Calculations with PBEsol in CP2K are used to find the biaxial strain in the (11-20) plane that gives MgZnO2 (R-3m) a minimum direct gap of 2.619 eV, with a tolerance of 0.020 eV. Runs are available at -1.5, -0.75, 0, +0.75 and +1.5 % and at no intermediate or further settings.

The first calculation is done at 0 % and gives 2.511 eV. The first value is under the target. To find which way to go, -0.75 % is tried next, which gives 2.564 eV. The straight line through the two most recent results crosses the target at about -1.53 %. At -1.5 %, the nearest setting available, the result is 2.617 eV. This is within the tolerance, so the search ends after three runs.